At what strain along [001] under uniaxial stress does the density of Ta2O5 (Cm) come to 7.98 g/cm³? A result within 0.01 g/cm³ is accepted, and each run is made with SevenNet-0 in SevenNet. It is assumed that runs are possible at -1.6, -0.8, 0, +0.8 and +1.6 % and at no other settings.

First, the calculation is carried out at 0 %. The result is 7.92 g/cm³. It is known that stretching a crystal usually lowers its density. With the current value too low, the setting is therefore moved to −0.8 %, and 7.95 g/cm³ is obtained. A straight-line estimate from the last two runs gives approximately −1.60 %. The nearest possible setting, −1.6 %, is taken, and a value of 7.98 g/cm³ results. The required value, 7.98 g/cm³, is reproduced within the tolerance, and the search is concluded.